**Looking for a target electron affinity among sheets that contain tellurium**

This search goes through 12 sheets that contain tellurium to find one with an electron affinity of 3.70 eV, within 0.03 eV. The electron affinity is calculated for one candidate at a time, using PBE+D3(BJ) in GPAW 26.7.0 with local orbitals. Earlier calculations give the band gap for each candidate:

| candidate | form | band gap (eV) |
|---|---|---|
| GaTe | single layer | 1.55 |
| BiSb3Te4Se2 | single layer | 0.78 |
| Sb4Te3S3 | single layer | 0.68 |
| Bi4TeSe5 | 2 layers | 0.57 |
| BiSb3Te6 | 2 layers | 0.48 |
| Bi4Sb2Te9 | single layer | 0.92 |
| BiSb3Te2Se4 | single layer | 0.91 |
| Sb2Te2S | 2 layers | 0.36 |
| BiSbTe2Se | 2 layers | 0.51 |
| BiSbTe3 | turned 180°, Te over Te | 0.71 |
| As2Te3 | single layer | 0.71 |
| Bi2TeSe2 | 2 layers | 0.75 |

Earlier results for sheets that contain tellurium show that those with a larger band gap mostly have a smaller electron affinity. We use that to pick the next candidate.

We start with BiSb3Te2Se4, which gives 4.42 eV.

Too high, so the next candidate should have a larger band gap. We take GaTe (1.55 eV) and get 3.48 eV.

To bring the value up, we choose a crystal with a smaller band gap, namely Bi4Sb2Te9 (0.92 eV). The result is 4.02 eV.

We stopped here without a match. Going by the results so far and the rule we searched with, the crystal we want should have a band gap between 0.92 eV and 1.55 eV, but none of the untried candidates falls in that range. The closest we got was GaTe, at 3.48 eV.